This search determines the biaxial strain in the (001) plane that brings the minimum direct gap of RbCaInP2 (P-4m2) to 0.752 eV (tolerance 0.010 eV). Each run is an LDA calculation in Elk. Crystal structures were taken from earlier PBEsol relaxations. Runs are available only at -2.4, -1.2, 0, +1.2 and +2.4 %.

At 0 %, the starting point, the result is 0.821 eV. Too high, but one run gives no direction. A second run at -1.2 % yields 0.889 eV. The last two results, joined by a straight line, point to about +1.2 %. We run the nearest available setting, +1.2 %, and obtain 0.747 eV. This meets the target of 0.752 eV within the allowed deviation. No further runs are needed.